Search of crystals of the NiAs type for a wanted bulk modulus

Among 10 crystals of the NiAs type, which one reaches a bulk modulus of 146 GPa, within 3 GPa? Candidates are calculated one by one with PET-OMat-S in UPET. Based on earlier calculations, the candidates have the following volume per atom:

| candidate | volume per atom (Å³) |
|---|---|
| InBi | 32.0 |
| PtBi | 23.6 |
| InN | 13.5 |
| SiC | 8.5 |
| PdPb | 22.8 |
| PtSb | 21.4 |
| SiGe | 18.4 |
| FeSe | 16.8 |
| PtAs | 18.3 |
| NbCu | 16.7 |

To pick the next candidate, it helps that earlier results for crystals of the NiAs type show the bulk modulus mostly falling as the volume per atom rises: a larger volume per atom tends to mean a lower bulk modulus.

A first run on PdPb yields 78 GPa.

With the last result too low, NbCu follows (volume per atom 16.7 Å³, which is smaller), and it gives 146 GPa.

It falls within the tolerance, so the crystal has been found.